The question here is which shear strain between [001] and [110] brings the mean nearest-neighbour distance of CoAs3 (Im-3) to 2.332 Å, within 0.001 Å. I ran PBE in VASP to find it. The available runs cover 0, +1.5, +3 and +4.5 % and nothing in between.

At 0 % the result is 2.345 Å.
My first run used a setting at one end of the available range, and the value came out too high. That left only the settings on one side. I ran +3 % next, and it gave 2.336 Å.
The linear estimate from the last two points is +4.3 %. I take +4.5 % as the nearest available setting. It gives 2.332 Å.
This lies close enough to the target of 2.332 Å, and I stopped after three runs.

The table below gives every run, in the order in which I ran them.

| strain (%) | mean nearest-neighbour distance (Å) |
|---|---|
| 0 | 2.345 |
| 3 | 2.336 |
| 4.5 | 2.332 |